This section describes a search for the biaxial strain in the (001) plane that brings the phonon-limited hole mobility at 300 K of AlInAs2 (P-4m2) to 387.8 cm²/(V s), with a tolerance of 10.0 cm²/(V s). All runs use PBEsol in Quantum ESPRESSO. For the mobility, the bands were fitted to HSE06 in VASP, and the electron–phonon couplings come from a GGA in Quantum ESPRESSO. Calculations can be performed only at -1, 0, +1 and +2 %.

A first calculation at 0 % yields 331.4 cm²/(V s). With the value too low and the direction unknown, the next run is placed at -1 %, where 382.9 cm²/(V s) is found. With this result inside the tolerance, the search is complete after two runs.